Calculations with PBEsol in GPAW were run on one candidate at a time to find which of 15 crystals of space group R-3c had a density of 4.3 g/cm³, within 0.1 g/cm³. Each candidate is listed below with its mean atomic mass, which was known before the search.

```
candidate,mean atomic mass (u)
AlBiSe3,94.58
MnCO3,22.99
Al2Se3,58.18
CdCO3,34.48
Zr3C,71.42
YAlSe3,70.56
ScBO3,20.75
YAlS3,42.41
CaCO3,20.02
Mn2S3,41.21
Li2I3,78.92
Al2O3,20.39
TlPbBr3,130.26
LuWAs3,116.72
FeCO3,23.17
```

The choice was guided by earlier results for crystals of space group R-3c: in most of them, a higher mean atomic mass came with a higher density.

1. Al2O3 was calculated first and gave 3.9 g/cm³.
2. Being too low, the value called for a crystal with a higher mean atomic mass. CdCO3, at 34.48 u, was chosen and gave 5.0 g/cm³.
3. The last two results, joined by a straight line, suggested a mean atomic mass of about 25.51 u. The next run was therefore for FeCO3, at 23.17 u, and gave 4.1 g/cm³.

Outcome of the search: no match. Following the results and the rule used to choose candidates, the mean atomic mass of the wanted crystal was expected to lie between 23.17 u and 34.48 u. No untried candidate was in that window. The closest value, 4.1 g/cm³, came from FeCO3.